## A crystal with a chosen elastic constant C12 among crystals with the cubic Laves structure

The task is to find which of 9 crystals with the cubic Laves structure has an elastic constant C12 of 139 GPa, to within 4 GPa. We work through the candidates one by one. The calculations use PBEsol in VASP 6.6.1. The table below lists the volume per atom of each candidate. These values come from earlier calculations.

```
candidate  volume per atom (Å³)
ZrMo2                      17.8
MgAg2                      18.8
Au2Bi                      20.9
YPt2                       18.2
BaPt2                      20.5
ZrW2                       18.2
SrRh2                      18.5
ZrCr2                      14.6
SrAl2                      23.0
```

For crystals with the cubic Laves structure, earlier results show that the volume per atom and the elastic constant C12 mostly move in opposite ways. So a larger volume per atom points to a lower elastic constant C12. I chose candidates with this in mind.

The search begins with SrRh2. Its elastic constant C12 is 99 GPa. This is too low. So we pick a crystal with a smaller volume per atom: ZrMo2, with 17.8 Å³. It gives 169 GPa. The result is above the target. The next candidate should have a larger volume per atom. We choose YPt2, at 18.2 Å³. It gives 141 GPa. This is within the tolerance. So this crystal is the one, found after three runs.